### Choosing the pressure for a wanted lattice parameter c of CaTi2PbO6 (P4/mmm)

Which pressure brings the lattice parameter c of CaTi2PbO6 (P4/mmm) to 7.83 Å, within 0.01 Å? CHGNet 0.3.0 calculations in the chgnet package give the answer. Runs are possible only at 0, 2, 4 and 8 GPa.

First run at 4 GPa: 7.80 Å. The current result is too low. This points to 0 GPa, because pressure usually shortens the lattice parameters, and the run at 0 GPa gives 7.87 Å. A straight line through the last two runs reaches the target at about 2.3 GPa. The nearest available setting, 2 GPa, gives 7.83 Å. This is within tolerance of the target, so the search ends.